We want to find the biaxial strain in the (001) plane at which AlGa3AsP3 (Cm) has a minimum direct gap of 1.826 eV, give or take 0.020 eV. To get there, we run HSE06@PBE in GPAW 26.7.0. For the structures, we started from ones relaxed with PBE. We can only run it at 0, +1, +2 and +3 %, so those are the settings to pick from.

First try: 0 %, which gives 2.101 eV. Here the first run already used the outermost setting and landed too high. With only one side left to try, we take +1 %, and the result is 1.988 eV. From a straight line through the last two runs, the target should be around +2.4 %. We run at +2 %, the nearest available setting, and get 1.838 eV. That lands inside the tolerance around the target of 1.826 eV, so we stop.

Putting all of those runs in one place, in order, gives the following table.

| strain (%) | minimum direct gap (eV) |
|---|---|
| 0 | 2.101 |
| 1 | 1.988 |
| 2 | 1.838 |